The question addressed here is what strain along [010] under uniaxial stress gives La3Sc (Imm2) a uniaxial stress of −1.0 GPa, within 0.1 GPa. It is answered by a sequence of r2SCAN calculations in the unnamed code. Calculations are available only at the following settings: -2.4, -1.2, +1.2 and +2.4 %.

Starting at +2.4 %, the value obtained is 1.1 GPa. So far the result is too high. It is known that more stretching needs more tensile stress. The search therefore moves to +1.2 %, which yields 0.5 GPa. The change went the right way but fell short of the target. The setting is therefore moved further, to −1.2 %, where the result is −0.5 GPa. Linear estimation from the two latest results suggests a setting of about −2.4 %. The nearest one available, −2.4 %, returns −1.0 GPa. This lies within the tolerance around the target of −1.0 GPa, and the search ends after four runs.